# Screening crystals of space group Pmn2_1 by Young's modulus

Search among 11 crystals of space group Pmn2_1 for a Young's modulus of 279.65 GPa within 10.00 GPa, calculating one candidate at a time with PBEsol in VASP.

Earlier calculations give the mean nearest-neighbour distance of each candidate:

| candidate | mean nearest-neighbour distance (Å) |
|---|---|
| Al2SbAs | 2.510 |
| In2SbAs | 2.681 |
| FeSeS | 2.246 |
| Pb2SeS | 2.953 |
| NiRuSiGe | 2.359 |
| TiWN | 2.059 |
| K2Na2PCl | 2.966 |
| CoNiB2 | 1.943 |
| OsSnSe | 2.498 |
| Ga2SbAs | 2.496 |
| HgCdSe2 | 2.645 |

The choice is guided by earlier results for crystals of space group Pmn2_1: where the mean nearest-neighbour distance is larger, the Young's modulus is mostly lower.

1. Beginning with OsSnSe, the result is 220.82 GPa.
2. That is too low, so the next candidate has a smaller mean nearest-neighbour distance: FeSeS, with 2.246 Å. It gives 280.18 GPa.

That meets the target. The search ends with this crystal after two runs.